In this exercise we ask at which biaxial strain in the (001) plane the strain normal to the plane of SiSe2 (Ibam) reaches 0.051 %, within 0.010 %. We answer the question with r2SCAN+D3(BJ) calculations in VASP 6.6.1. The calculations in this exercise can only be run at the following settings: -3, -1.5, +1.5 and +3 %.

Our first run is at -3 %, and it comes out at 0.145 %. Since the value is too high and a crystal that is stretched in a plane usually gets thinner across it, there is no need to test settings on the other side. The next run, at +1.5 %, produces -0.057 %. A straight line through the last two runs reaches the target at about -0.9 %. The nearest available setting is -1.5 %, and it gives 0.058 %. This result is within the tolerance, which completes the search.

The runs discussed so far are summarised below, in the sequence in which they were performed.

```json
[
  {"strain (%)": -3, "normal strain (%)": 0.145},
  {"strain (%)": 1.5, "normal strain (%)": -0.057},
  {"strain (%)": -1.5, "normal strain (%)": 0.058}
]
```